Problem: find the strain along a shortest lattice vector under uniaxial stress for which the calculated band gap of NiSnCl2O2 (single layer) lies within 0.01 eV of 0.57 eV. Method: rSCAN, in VASP. Before these calculations, the structures were relaxed with a different method, LDA. Only the following settings are available for runs: -0.75, 0, +0.75 and +1.5 %.

We begin at +1.5 % and obtain 0.53 eV.

An initial calculation at the limit of the range gave a value below the target. Only settings in one direction are therefore left, and +0.75 % follows with 0.57 eV.

This result is close enough to the target of 0.57 eV, and we stop here after two runs.